Which of these 12 aluminium vacancies reaches a defect formation energy of 3.671 eV, to within 0.400 eV? Candidates were calculated one by one, SevenNet-0 in SevenNet.

For reference, here is the outward shift of the neighbours of every candidate, taken from earlier calculations:

```
candidate    crystal structure                                               defect  mean outward shift of neighbours (Å)
AlCu3                     Pmmn                         Al vacancy, cell of 31 atoms                                -0.037
Al3GaO6                     Cm           Al vacancy (site 3 of 3), cell of 29 atoms                                 0.272
TaNb2Al9                  Immm           Al vacancy (site 4 of 4), cell of 35 atoms                                -0.033
Al6GaAs6P                   Cm           Al vacancy (site 6 of 6), cell of 27 atoms                                -0.252
AlGaInSb3                   Cm           Al vacancy (site 1 of 2), cell of 23 atoms                                -0.217
Al7GaAs8                  C2/m           Al vacancy (site 4 of 4), cell of 31 atoms                                 0.129
Al2InAs2P                 Imm2  Al vacancy (next to 2 As and 2 P), cell of 29 atoms                                -0.222
AlGa2Bi3                  P3m1                         Al vacancy, cell of 23 atoms                                -0.301
Al10Sb5As4P                 P1          Al vacancy (site 4 of 10), cell of 39 atoms                                -0.225
MgAl2O4                 spinel                         Al vacancy, cell of 27 atoms                                 0.225
AlF3                      Cmcm           Al vacancy (site 1 of 2), cell of 23 atoms                                -0.019
AlGaO3                     R32                         Al vacancy, cell of 39 atoms                                 0.184
```

Among aluminium vacancies, a larger outward shift of the neighbours has mostly gone with a higher defect formation energy in earlier results, so the search uses that.

Starting with the Al vacancy in Al10Sb5As4P, the defect formation energy comes out as 1.526 eV.

Too low. Moving to a larger outward shift of the neighbours, I ran the Al vacancy in AlGaInSb3 (outward shift of the neighbours -0.217 Å) and got 1.332 eV.

The Al vacancy in AlGaInSb3 breaks the expected trend, which shows that outward shift of the neighbours does not account for everything. Since the value is too low, a larger outward shift of the neighbours is needed. The Al vacancy in AlCu3, with -0.037 Å, gives 1.885 eV.

That is below target. Next is the Al vacancy in AlF3, with a larger outward shift of the neighbours of -0.019 Å. Result: 3.446 eV.

This crystal meets the target within the tolerance. Total: four runs.